## Finding a target ionisation energy among films that contain hydrogen

Calculations with PBE in Quantum ESPRESSO are used to identify which of 8 films that contain hydrogen reaches an ionisation energy of 2.9 eV, within 0.1 eV, by taking the candidates one at a time.

Each candidate's band gap is available from earlier calculations, and the table that follows sets these values side by side.

| candidate | crystal structure | film | band gap (eV) |
|---|---|---|---|
| CsH(110) | CsCl type | 21.8 Å | 2.110 |
| RbNaHI(110) | P4mm | 6.1 Å | 3.186 |
| ScHO2(010) | Pnma | 6.5 Å | 4.256 |
| NaH(001) | rock salt | 12.0 Å | 3.286 |
| CaMgH4(100) | P2_1/m | 11.5 Å | 2.616 |
| Sr3H4Cl2(111) | – | 10 Å, Cl at the surface | 2.141 |
| CsRbH2(11-20) | R-3m | 8.8 Å | 2.167 |
| Sr4HN2F(11-20) | – | 8 Å, H at the surface | 0.885 |

The choice of candidates is guided by what earlier results show for films that contain hydrogen, namely that those with a larger band gap mostly have a higher ionisation energy. For the first candidate, RbNaHI(110), the ionisation energy is found to be 4.6 eV. Being above the target, the result points toward a smaller band gap, so we calculate CsH(110) (2.110 eV) and find 2.9 eV. With that, the search is over, since this crystal matches the target within the tolerance after two runs.